CaTe (rock salt): finding the share of Ca replaced by Pb for a given transverse speed of sound

For CaTe (rock salt), which share of Ca replaced by Pb gives a transverse speed of sound of 1.564 km/s, within 0.040 km/s? Each run is a PET-OMAD-S calculation in UPET. Only the following settings are available: 0, 25, 50, 75 and 100 %.

The first run is at 50 %. It gives 1.841 km/s. Too high. A single run cannot tell which way to go. The next run is at 75 %: 1.691 km/s.

By a linear estimate the target lies near 96 %. The nearest setting available is 100 %. Result: 1.543 km/s. The tolerance is met. The search stops here.